Among 13 crystals that contain sulfur, one with a minimum direct gap of 2.686 eV (within 0.100 eV) is sought. Candidates are calculated one after the other with LDA in SIESTA 5.4.2.

Earlier calculations provide formation energy for all candidates, as summarised below.

| candidate | structure | formation energy (eV/atom) |
|---|---|---|
| Zn3CdHgS5 | R3m | -0.653 |
| Li2H2SO | Pm | -1.345 |
| Mo4Se5S3 | P3m1 | -0.912 |
| Mo4SeS7 | Pm | -1.198 |
| SiS2O6 | P2_1/c | -1.846 |
| MgZn2S3 | P3m1 | -1.039 |
| Ga2CS | P3m1 | -0.106 |
| CdPb3S4 | R-3m | -0.692 |
| Hg2SnPb2S5 | R3m | -0.493 |
| PbSO3 | P2_1/m | -1.694 |
| Sc2Ge2S5 | P-3m1 | -1.329 |
| Na2Li2SeS | R3m | -1.257 |
| Sn2Pb2Se3S | Pm | -0.537 |

Since earlier results for crystals that contain sulfur show that a smaller minimum direct gap is mostly found together with a higher formation energy, the candidates were chosen accordingly.

For MgZn2S3, taken as the first candidate, 2.446 eV is obtained.

The value is too low. A candidate with a lower formation energy, Mo4SeS7 at -1.198 eV/atom, was calculated next and yields 1.307 eV.

Against expectation from formation energy, the result for Mo4SeS7 is further off. Thus formation energy is not all that counts, and the search proceeds. To bring the result up, PbSO3 was tried, having a lower formation energy of -1.694 eV/atom. It gives 3.398 eV.

Taking the last two results as a straight line, the target corresponds to a formation energy of roughly -1.525 eV/atom. Li2H2SO (-1.345 eV/atom) is the nearest remaining candidate, and 3.178 eV is obtained for it.

This is too high, so a crystal with a higher formation energy is taken next: Na2Li2SeS, with a formation energy of -1.257 eV/atom. It gives 2.752 eV.

The search therefore stops here, since this is the crystal that was sought.